## Volume per atom of Ti3Co2NiSi3 (Amm2) as a function of share of Si replaced by Ge

Aim: find the share of Si replaced by Ge at which Ti3Co2NiSi3 (Amm2) has a volume per atom of 13.0 Å³, within 0.1 Å³. Method: SevenNet-0, run in SevenNet. Calculations are limited to 0, 33.3, 66.7 and 100 %.

A first run is made at 100 %. It gives 13.8 Å³.

Since the first run sat at the edge of the available settings and its value was too high, the remaining settings all lie on one side. Of these, 33.3 % is tried next and gives 13.3 Å³.

Still short of the target, so the search continues in the same direction to 0 %, giving 13.0 Å³.

This lies close enough to the target of 13.0 Å³, and the search stops after three runs.